Goal: find which of 13 crystals of space group Cm has a minimum direct gap of 0.724 eV, within 0.100 eV. Candidates are calculated one at a time with HSE06 in VASP 6.6.1. The candidates and their known mean atomic masses are listed below.

```
candidate	mean atomic mass (u)
MgHgS2	72
MgZn3Se4	67
Al4GaAsP4	38
Li3AlGa2O6	24
Ge2Bi2Te5	133
Ge2Bi2Se5	106
Sc3Al4GaN8	27
Ga2B3N5	24
Cu2HgSiTeSeS2	78
Li2HgSiTe3S	82
Al4Sb2AsP	57
Ag2HgSiTeSe3	101
AlBiO3	57
```

Earlier results for crystals of space group Cm show that those with a higher mean atomic mass mostly have a smaller minimum direct gap. This guides the choice.

The first candidate is AlBiO3, with a minimum direct gap of 3.854 eV.

Above target. The next candidate, Ge2Bi2Te5, has a higher mean atomic mass of 133 u and gives 0.597 eV.

The value falls short, so we choose a lower mean atomic mass. Ge2Bi2Se5, with 106 u, gives 0.776 eV.

The target of 0.724 eV is met, and the search ends with this crystal.